I search for the biaxial strain in the (11-20) plane at which the minimum direct gap of Li2TiMoO6 (R3) comes to 2.667 eV, accepting a deviation of 0.010 eV. Each run is a PBE calculation in VASP 6.6.1. I can only carry out calculations at -3, -1.5, 0, +1.5 and +3 % and at no other setting.

Starting at 0 %, I get 2.775 eV. This is too high, and one run does not tell me which way to go, so I try +3 %. It gives 2.781 eV.

Wrong direction. I switch to the other side, at -1.5 %, and find 2.693 eV. A linear estimate from the last two runs puts the target at about -2.8 %. I use the nearest setting, -3 %, and obtain 2.621 eV. The results for -3 % and -1.5 % lie on either side of the target of 2.667 eV, and there is no setting between them. Neither is within the tolerance. The closer one is -1.5 %, with 2.693 eV. By linear interpolation the target corresponds to about -2.0 %.